Goal: the strain along [001] under uniaxial stress that brings the density of states near the Fermi level of Nb3Si (Pm-3n) to 0.85 states/eV per atom, within 0.01 states/eV per atom. Each run is a calculation with HSE06 in VASP. The crystal structures had been relaxed with r2SCAN before these calculations. The setup allows runs at 0, +0.8, +1.6 and +2.4 %, with no settings in between or beyond these.

Starting at 0 %, the calculation gives 0.89 states/eV per atom. The starting point was the extreme setting, and the value it produced was too high. Because no setting lies further out, the remaining candidates are all on one side. Running +1.6 % gives 0.79 states/eV per atom. A straight line through the last two runs reaches the target at about +0.64 %. The nearest available setting is +0.8 %, which gives 0.85 states/eV per atom. This lies within the tolerance of the target, so the search ends here.